At which biaxial strain in the (0001) plane does the volume per atom of KLiTa2O6 (R3) come to 12.13 Å³, within 0.03 Å³? This is answered with calculations using PBEsol in the unnamed code. The choice is limited to -1.5, -0.75, 0, +0.75 and +1.5 %, because runs were possible only at these settings.

The search begins at 0 %, and the result there is 12.29 Å³.

Up to this point the value was too high. It is known that stretching a crystal usually gives it more volume, so the search moved to −0.75 % and obtained 12.15 Å³. The difference from the target is within the tolerance, and the search was complete after two runs.